We ask at which biaxial strain in its plane the band gap of NbAlAs2Br2 (single layer) reaches 0.34 eV, within 0.01 eV. We answer this with PBEsol calculations in VASP. Calculations are available only at -1.6, -0.8, 0, +0.8 and +1.6 %.

We begin with 0 %, which gives 0.49 eV. The first value is too high. To learn which way to move, we run at +0.8 %. This gives 0.52 eV.

The change moved away from the target. The next run is on the opposite side, at −0.8 %. This yields 0.43 eV. We draw a straight line through the last two results. It reaches the target at about −2.40 %. At −1.6 %, the nearest option, we obtain 0.34 eV. This agrees with the target within the tolerance, and the search ends.